### Determination of the pressure that gives GaBSbN (R3m) a specified change in volume per atom

The objective is a change in volume per atom of −7.1 % for GaBSbN (R3m), to within 0.3 %, by adjusting the pressure. Each run is a PBEsol calculation in VASP 6.6.1. Calculations are available only at the following settings: 3, 6, 9 and 12 GPa.

The first run, at 6 GPa, gives −4.8 %. Since the result exceeds the target and the direction is not yet known, a further run is made at 3 GPa, giving −2.6 %. The linear estimate based on the last two runs is approximately 9.1 GPa. The closest setting that can be used is 9 GPa, and it yields −6.9 %. The result agrees with the target of −7.1 % within the tolerance, so no further runs are needed.